Problem: which of 9 crystals of space group P-62m has a transverse speed of sound of 3.22 km/s, to within 0.06 km/s? We calculate the transverse speed of sound with r2SCAN in the unnamed plane-wave code, one candidate at a time. The volume per atom of every candidate is already known from previous calculations. The values are collected here:

| candidate | volume per atom (Å³) |
|---|---|
| ThCs2F6 | 19.370 |
| Ta2WN3 | 11.202 |
| Fe6Ge2B | 11.376 |
| ThNa2F6 | 13.008 |
| Mg3ZnIn2 | 21.735 |
| ThRb2F6 | 17.339 |
| YAgGe | 20.659 |
| ThK2F6 | 15.817 |
| TaMo2N3 | 10.322 |

In earlier work on crystals of space group P-62m, crystals with a larger volume per atom mostly had a lower transverse speed of sound. We rely on this trend, within crystals of space group P-62m, to pick the next candidate. We start with ThRb2F6 and obtain 1.93 km/s. With the value too low, the next choice is TaMo2N3, which has a smaller volume per atom of 10.322 Å³ and gives 4.10 km/s. A linear estimate from the last two points suggests a volume per atom near 13.168 Å³. The closest remaining candidate is ThNa2F6, at 13.008 Å³, which gives 2.13 km/s. The linear estimate through the last two points is a volume per atom of about 11.522 Å³. We calculate Fe6Ge2B, whose volume per atom of 11.376 Å³ is closest, and get 3.26 km/s. This crystal matches the target of 3.22 km/s, and the search ends after four runs.